**Search over share of In replaced by Al for a chosen formation energy of In2TeSe (single layer)**

This search looks for the share of In replaced by Al that brings the formation energy of In2TeSe (single layer) to -0.5560 eV/atom, to within 0.0040 eV/atom, using r2SCAN calculations in VASP. The workflow accepts 0, 33.3, 66.7, 83.3 and 100 % as settings and no others.

The search starts at 66.7 %, where the result is -0.6008 eV/atom. The result lies below the target. To find the direction, a second run at 100 % is needed, and it gives -0.6265 eV/atom. Drawing a straight line through the last two results puts the target near 9 %. The next run uses 0 % and gives -0.5544 eV/atom. This value is close enough to the target, and the search stops here.